This section finds, by PET-OMAD-S calculations in UPET 0.3.1, the share of O replaced by S at which the volume per atom of WO3 (ReO3 type) comes within 0.600 Å³ of 22.336 Å³. Calculations are available only at 0, 33.3, 66.7, 83.3 and 100 %.

The first run, at 100 %, gives 24.978 Å³. Run 1 was placed at a boundary setting and returned a value above the target. All remaining candidates lie on one side of it. The next run, at 83.3 %, returned 22.645 Å³. This satisfies the tolerance for the target value 22.336 Å³, and the search ends after two runs.